We search 11 crystals that contain aluminium for an effective electron mass of 0.16 mₑ, allowing a deviation of 0.03 mₑ. The calculations, one candidate at a time, use r2SCAN+rVV10 in VASP. Before these calculations, all structures were relaxed with a different method, PBEsol. The following table shows the band gap for each candidate, as obtained in earlier calculations.

| candidate | structure | band gap (eV) |
|---|---|---|
| ScAl2GaN4 | Cm | 3.5 |
| Lu2ScAlO6 | I4/m | 4.1 |
| ScAlN2 | R-3m | 1.2 |
| Sc2AlIn2N5 | R3m | 1.4 |
| Al2In3N5 | Cm | 1.1 |
| AlGa5N6 | P3m1 | 2.6 |
| TaAlGe2O6 | Fm-3m | 2.4 |
| AlGa2AsP2 | P3m1 | 1.7 |
| ZnAl2GeO6 | I4/m | 1.5 |
| LaScAl2O6 | Imm2 | 4.2 |
| AlIn3SbAs3 | Pmm2 | 0.4 |

For crystals that contain aluminium, earlier results suggest that a larger band gap mostly goes with a larger effective electron mass. This trend helps us decide which candidate to try next.

The first candidate is TaAlGe2O6, and the calculation gives 0.29 mₑ. The result lies above the target. Following the rule of thumb, we pick a crystal whose band gap is smaller, namely AlGa2AsP2 (1.7 eV), and obtain 0.37 mₑ. Contrary to the rule of thumb, AlGa2AsP2 takes us further from the target. Clearly the band gap does not decide everything, and the search goes on. Since we are above the target, the next candidate should have a smaller band gap. We choose ScAlN2, whose band gap is 1.2 eV, and get 0.38 mₑ. The result for ScAlN2 moved away from the target, against the rule of thumb, so the band gap is not all that counts. We continue the search. Since we are above the target, the next candidate should have a smaller band gap. We choose AlIn3SbAs3, whose band gap is 0.4 eV, and get 0.04 mₑ. From the last two results, a linear estimate gives a band gap of roughly 0.7 eV. Among the candidates left, Al2In3N5 is nearest with 1.1 eV. The result is 0.15 mₑ. This is the crystal we wanted, found after five runs.